Among 13 films that contain gallium, I searched for one with an ionisation energy of 4.380 eV, within 0.060 eV. The calculations used PBEsol in VASP, one candidate per run.

The band gap of every candidate is already known from earlier calculations. I have listed them below.

<table>
<tr><th>candidate</th><th>crystal structure</th><th>film</th><th>band gap (eV)</th></tr>
<tr><td>Ga4SbAsP2(11-20)</td><td>R3m</td><td>4.0 Å</td><td>1.542</td></tr>
<tr><td>GaIn2Sb3(010)</td><td>Imm2</td><td>20.3 Å</td><td>0.177</td></tr>
<tr><td>AlGa2N3(11-20)</td><td>P3m1</td><td>7.9 Å</td><td>1.735</td></tr>
<tr><td>GaIn4P5(100)</td><td>Imm2</td><td>8.2 Å</td><td>1.225</td></tr>
<tr><td>Al2GaInN4(100)</td><td>I-4</td><td>4.6 Å</td><td>0.818</td></tr>
<tr><td>AlGaInAs3(11-20)</td><td>P3m1</td><td>6.2 Å</td><td>0.285</td></tr>
<tr><td>Ga4C3(11-20)</td><td>R-3m</td><td>6.7 Å</td><td>0.795</td></tr>
<tr><td>LiGaO2(001)</td><td>P4_12_12</td><td>9.6 Å</td><td>2.657</td></tr>
<tr><td>Al2Ga3AsP4(010)</td><td>Cm</td><td>3.9 Å</td><td>1.843</td></tr>
<tr><td>Ba3GaN3(0001)</td><td>P6_3/m</td><td>14.2 Å</td><td>0.523</td></tr>
<tr><td>Ga3InAs2P2(010)</td><td>Cm</td><td>8.0 Å</td><td>1.056</td></tr>
<tr><td>Al2GaIn2P5(11-20)</td><td>R3m</td><td>8.0 Å</td><td>1.272</td></tr>
<tr><td>AlGa2As2P(100)</td><td>I-4m2</td><td>7.9 Å</td><td>0.998</td></tr>
</table>

Earlier results for films that contain gallium show that those with a larger band gap mostly have a higher ionisation energy. I used that to choose among the candidates.

The first candidate is GaIn4P5(100). Its ionisation energy comes out as 5.256 eV.

That is too high. So the next candidate has a smaller band gap: AlGaInAs3(11-20), at 0.285 eV. It gives 5.131 eV.

The value is too high. Next came GaIn2Sb3(010), with a smaller band gap of 0.177 eV. That gives 4.434 eV.

That settles it, after three runs in total.